Finding the pressure that gives Sr3Nb2S7 (C2/m) a chosen lattice parameter c

The aim here is a lattice parameter c of 12.507 Å for Sr3Nb2S7 (C2/m), to within 0.006 Å, by adjusting the pressure. Each trial is a calculation with PBEsol in the unnamed code. The calculations can only be carried out at a fixed set of settings, namely 0, 0.5, 1, 1.5 and 2 GPa.

At 0 GPa, the starting point, the result is 12.595 Å. It is known that pressure usually shortens the lattice parameters. Because the result obtained so far is too high, the next run uses 0.5 GPa, and it yields 12.566 Å.

Drawing a straight line through the two most recent results points to about 1.52 GPa. We take the closest setting, 1.5 GPa, and get 12.508 Å. This result is within the tolerance, which brings the search to an end.